We search 10 films that contain phosphorus for an electron affinity of 2.23 eV, allowing 0.09 eV. One candidate at a time is calculated with PBEsol in VASP 6.6.1.

From earlier calculations, the candidates have the following band gaps:

| candidate | crystal structure | film | band gap (eV) |
|---|---|---|---|
| LaZnPO(101) | P4/nmm | 3.6 Å | 1.795 |
| Al4AsP3(010) | Cm | 7.8 Å | 1.220 |
| Ga3Sb2P(10-10) | – | 11 Å, P at the surface | 0.356 |
| Al2Ga3P5(11-20) | R3m | 7.7 Å | 1.160 |
| Ga3SbP2(11-20) | P3m1 | 8.0 Å | 0.825 |
| NaLi5P2(11-20) | P3m1 | 10.8 Å | 1.144 |
| Ge2PNO(010) | Cc | 9.3 Å | 1.230 |
| AlInAsP(010) | Pm | 6.1 Å | 0.385 |
| GaIn3P4(010) | Cm | 10.2 Å | 1.404 |
| Ga2AsP(100) | P-4m2 | 17.7 Å | 0.797 |

Among films that contain phosphorus, a larger band gap mostly goes with a smaller electron affinity, as earlier results show. The search uses this to pick candidates. First comes Ge2PNO(010), whose electron affinity is 4.48 eV. Above the target: the next choice is LaZnPO(101), with a larger band gap of 1.795 eV, giving 2.18 eV. The match is within the tolerance, so the search over crystals is complete.